# Searching crystals of space group Pm-3m for a wanted band gap

Out of 14 crystals of space group Pm-3m, we want the one with a band gap of 3.596 eV, within 0.100 eV. Calculations use HSE06@PBE in GPAW 26.7.0 and treat one candidate at a time. Before the calculations, all structures were relaxed with a different method, PBEsol.

For each candidate we already have the mean atomic mass, which is shown here.

<table>
<tr><th>candidate</th><th>mean atomic mass (u)</th></tr>
<tr><td>Rb3AgBr4</td><td>85.49</td></tr>
<tr><td>BaSr3Cl8</td><td>56.98</td></tr>
<tr><td>Ca3PH3</td><td>22.03</td></tr>
<tr><td>Li3AgBr4</td><td>56.04</td></tr>
<tr><td>Na3IO</td><td>42.37</td></tr>
<tr><td>CaPb3S4</td><td>98.74</td></tr>
<tr><td>Mg3NF3</td><td>20.56</td></tr>
<tr><td>Cs3LiBr4</td><td>90.66</td></tr>
<tr><td>Na3AgBr4</td><td>62.06</td></tr>
<tr><td>Na3LiBr4</td><td>49.44</td></tr>
<tr><td>Na3LiH4</td><td>9.99</td></tr>
<tr><td>Ca4TeSe3</td><td>65.60</td></tr>
<tr><td>K3AgBr4</td><td>68.10</td></tr>
<tr><td>Li8SeO3</td><td>15.21</td></tr>
</table>

For crystals of space group Pm-3m, earlier results suggest a simple rule: a higher mean atomic mass usually means a smaller band gap. We let this rule steer the search.

Our first candidate, Na3AgBr4, gives 2.605 eV. The result is below target, so Na3IO, with a lower mean atomic mass of 42.37 u, is next. It gives 3.655 eV. That makes it the crystal we set out to find.